The question here is which of 10 crystals of space group P-43m has a longitudinal speed of sound of 3.23 km/s, within 0.09 km/s. We calculate the longitudinal speed of sound for one candidate at a time with Stillinger-Weber in LAMMPS 22 Jul 2025.

Here are the candidates with their known mean atomic mass:

| candidate | mean atomic mass (u) |
|---|---|
| Hg4Se3S | 133.9 |
| Zn3CdS4 | 54.6 |
| CdHg3S4 | 105.3 |
| CdHg3Te4 | 153.1 |
| Hg4Te3S | 152.2 |
| Cd3HgS4 | 83.3 |
| Cd4TeS3 | 84.2 |
| ZnCd3S4 | 66.4 |
| ZnHg3Se4 | 122.9 |
| Zn4SeS3 | 54.6 |

Among crystals of space group P-43m, a higher mean atomic mass has mostly gone together with a lower longitudinal speed of sound in earlier results, which helps guide the choice here. We start with ZnCd3S4, which gives 4.98 km/s. Too high, so the next candidate should have a higher mean atomic mass. We take Hg4Se3S (133.9 u) and get 3.17 km/s. This is close enough to the target of 3.23 km/s, so the search ends with this crystal after two runs.